Calculations with PBE, performed in GPAW, are used to determine the biaxial strain in the (001) plane at which AlAs (zinc blende) attains an in-plane stress of 1.039 GPa, to within 0.100 GPa. The set of settings at which calculations were possible is limited to -1, -0.5, +0.5 and +1 %.

The first calculation, at +0.5 %, gives 0.524 GPa.

Given that the present result is too low, and given that more stretching needs more tensile stress, the appropriate next setting is +1 %. It gives 1.033 GPa. Since this agrees with the target of 1.039 GPa to within the tolerance, the search concludes after two runs.